The aim is to find, among 12 crystals that contain bismuth, a crystal with a minimum direct gap of 0.4 eV within 0.1 eV. Candidates are calculated one after another with r2SCAN in VASP. The table below lists the mean atomic mass of each candidate, which is already known.

| candidate | mean atomic mass (u) |
|---|---|
| SiBi12O20 (I23) | 87 |
| Sr2NbBiO6 (Amm2) | 57 |
| LiBiF6 (R-3) | 41 |
| NaHf2BiO6 (P4mm) | 68 |
| K3Bi (P6_3/mmc) | 82 |
| TaPb2BiO6 (Pmm2) | 90 |
| AgBiS2 (R-3m) | 95 |
| NaLaBiI (P4/mmm) | 124 |
| LuBi2IO4 (P4/mmm) | 98 |
| ZrPbBi2O6 (Pmm2) | 81 |
| TlBiSe2 (R-3m) | 143 |
| RbK2BiF6 (Fm-3m) | 49 |

Earlier results indicate that, for crystals that contain bismuth, the minimum direct gap is mostly smaller where the mean atomic mass is higher. The choice of candidates follows this pattern.

The first candidate is SiBi12O20, and its minimum direct gap comes out as 3.2 eV. This is too high, so a crystal with a higher mean atomic mass is tried next: TlBiSe2, whose mean atomic mass is 143 u. It gives 0.5 eV. The result is close enough to 0.4 eV, so this crystal is the one the search was looking for.